Among 14 crystals of three elements, we look for one that reaches a Young's modulus of 33.6 GPa, within 6.0 GPa, calculating each candidate with revPBE+D3(BJ) in SIESTA.

Earlier calculations give the volume per atom of each candidate, as the following table lists.

\begin{tabular}{lrr}
\hline
candidate & structure & volume per atom (Å³) \\
\hline
In2SeS & P-3m1 & 27.7 \\
In4As3P & P-43m & 27.8 \\
ZnAl2S4 & spinel & 17.7 \\
ZnSiN2 & R3m & 10.4 \\
MgGeN2 & R3m & 12.2 \\
Rb2ICl & P4/mmm & 36.6 \\
Mg3Se2S & I-4m2 & 24.9 \\
Cd3Se2S & I-4m2 & 27.6 \\
In4SbP3 & P-43m & 27.7 \\
H4NF & P6\_3mc & 10.2 \\
MgSnN2 & R3m & 14.3 \\
Zn3Se2S & I-4m2 & 21.9 \\
Al2CdS4 & spinel & 19.1 \\
ZnSnN2 & P3m1 & 13.8 \\
\hline
\end{tabular}

Earlier results for crystals of three elements guide the search. In these crystals, the Young's modulus is mostly lower when the volume per atom is larger.

A first calculation for Al2CdS4 yields 84.7 GPa.

Since the value is too high, we choose Mg3Se2S, with a larger volume per atom of 24.9 Å³. The calculation gives 37.7 GPa.

The crystal thus fulfils the condition, and the search ends after two runs.